Runs with rigid-ion Morse in LAMMPS are to find the pressure at which the lattice parameter b of SiGe2SnO8 (Imm2) is 6.3414 Å, within 0.0050 Å. The settings are limited to 0, 4, 8 and 12 GPa.

Run 1, at 0 GPa, gives 6.4139 Å. So far the value is too high. It is known that pressure usually shortens the lattice parameters, so the next run uses 4 GPa and gives 6.3779 Å. By a linear estimate the target lies at about 8.1 GPa. Next run at 8 GPa, the nearest setting: 6.3447 Å. This is within tolerance, and the search ends after three runs.